# Adjustment of biaxial strain in the (100) plane to obtain a prescribed volume per atom for Ca2SiO4 (I4/mmm)

It is to be determined at which biaxial strain in the (100) plane the volume per atom of Ca2SiO4 (I4/mmm) reaches 10.674 Å³, within 0.020 Å³. This is answered by calculations with PBEsol in Quantum ESPRESSO 7.5. The available settings are limited to -1, 0, +1 and +2 %, and no runs are possible at other values.

The search is started at 0 %, where 10.525 Å³ is found.
So far the result is too low. It is known that stretching a crystal usually gives it more volume. The search is therefore moved to +2 %, and 10.807 Å³ is obtained.
A linear estimate places the target at about +1.1 %. Since +1 % is the nearest setting available, the next run is made there, with a result of 10.663 Å³.
The search therefore ends, the target of 10.674 Å³ having been reached within the tolerance after three runs.

The table below lists each run described above, in the order of execution.

```json
[
  {"strain (%)": 0, "volume per atom (Å³)": 10.525},
  {"strain (%)": 2, "volume per atom (Å³)": 10.807},
  {"strain (%)": 1, "volume per atom (Å³)": 10.663}
]
```